For ZrTi2Pb3O9 (Pmm2), the biaxial strain in the (001) plane yielding a density of 7.829 g/cm³ to within 0.006 g/cm³ is sought. PBEsol calculations with SIESTA 5.4.2 are used for this purpose. Runs could be performed at -1, 0, +1 and +2 % only.

A value of 7.944 g/cm³ results from the initial calculation at 0 %. The value obtained so far was too high. Since stretching a crystal usually lowers its density, the search was moved to +1 %, where 7.893 g/cm³ was obtained. From a straight line through the two most recent results, the target is expected at about +2.3 %. At +2 %, the nearest available setting, 7.828 g/cm³ is obtained. The result falls within the tolerance, and the search was terminated at this point.